It is to be determined at which biaxial strain in the (111) plane the volume per atom of BeO (zinc blende) is 7.21 Å³, with a tolerance of 0.02 Å³. PBE calculations in Quantum ESPRESSO 7.5 are used for this. For this question, results can be obtained at -1.6, -0.8, 0, +0.8 and +1.6 % only.

A first run was made at 0 %, giving 7.02 Å³. The result so far is too low. Given that stretching a crystal usually gives it more volume, the appropriate next setting is +0.8 %, and the value obtained with it is 7.11 Å³.

A linear estimate from the last two runs places the target near +1.69 %. The closest available setting is +1.6 %, where 7.21 Å³ was obtained. As the target is reached within the tolerance, the search is stopped. Three runs were made in all.

The runs reported so far are collected in the following table, in the order in which they were made.

| strain (%) | volume per atom (Å³) |
|---|---|
| 0 | 7.02 |
| 0.8 | 7.11 |
| 1.6 | 7.21 |